**Locating the biaxial strain in the (010) plane at which YTaO4 (P2_1) reached the desired band gap**

For YTaO4 (P2_1), the aim was to find the biaxial strain in the (010) plane at which the band gap came to 4.986 eV, to within 0.005 eV. This was done by calculations with HSE06@PBE, using GPAW 26.7.0. The crystal structures had been relaxed beforehand with PBE. Only the settings -1, -0.5, 0, +0.5 and +1 % were open to calculation.

The first run, at +1 %, gave 5.112 eV.

The first run used the extreme setting at one end of the available range, and its value was already too high. Only settings on one side of it could therefore bring the value down, and the next run used 0 %, which gave 5.034 eV.

A straight line through the two most recent runs met the target at roughly −0.62 %. Since −0.5 % was the nearest available setting, it was taken next. It gave 5.002 eV.

The last step had gone the right way but not far enough, so the next run went further, to −1 %, and gave 4.975 eV.

−1 % and −0.5 % were neighbouring settings, and the target of 4.986 eV lay between their results, yet neither came within the tolerance. The closer was −1 %, with 4.975 eV. A straight line between the two results reached the target at about −0.80 %.